Setting the thickness of a hydrogen-capped film with (010) faces for a given ionisation energy of Si3Sn (Fmm2)

The ionisation energy of Si3Sn (Fmm2) is to be brought to 5.21 eV, within 0.04 eV, by choice of the thickness of a hydrogen-capped film with (010) faces. Runs at several settings are calculated with rSCAN in VASP. The crystal structures had been relaxed with r2SCAN before these calculations. Only the settings 4.8, 9.6, 14.5 and 19.3 Å can be used for the runs.

The search is started at 19.3 Å, where 4.46 eV results. Too low a value was returned by the first run, made at an extreme setting. This left settings on a single side, of which 14.5 Å was taken next. It gave 4.55 eV. The value moved toward the target without reaching it. Going further, to 9.6 Å, gives 4.70 eV. The search is continued in the same direction, to 4.8 Å. This gives 5.20 eV. Since the tolerance is satisfied, the search stops at this point, after four runs.